The aim is to find, among 15 crystals that contain molybdenum, one whose transverse speed of sound equals 3.62 km/s within 0.08 km/s. Candidates are calculated one at a time with MACE-MPA-0, using MACE 0.3.16.

The mean atomic mass of each candidate is already known and is listed below.

```
candidate    structure  mean atomic mass (u)
W2Mo5             C2/m                   121
Hf2WMoSi8         C222                    72
YTaWMo3            R3m                   124
IrMo3O8           P2/m                    51
W4MoN5           P-6m2                    90
TaNbAl12Mo2       Pmmm                    49
WMo2N3          Cmc2_1                    70
Ti3Al2MoN2        P3m1                    40
NbW2Mo3           C2/m                   125
Co2WMo            Cmmm                    99
TiAl4Mo           Amm2                    42
Re3MoO12          Pmmm                    53
HfTiMoN3            Pm                    61
Mo3Si4Ge2         Fmm2                    61
FeMoSbP           P3m1                    76
```

The choice of candidates follows a trend from earlier results for crystals that contain molybdenum: a higher mean atomic mass mostly comes with a lower transverse speed of sound.

1. The calculation begins with Re3MoO12 and yields 4.13 km/s.
2. The value is too high. We therefore turn to Hf2WMoSi8, whose mean atomic mass is higher at 72 u, and obtain 3.67 km/s.

It is the crystal that was looked for, and the search ends here.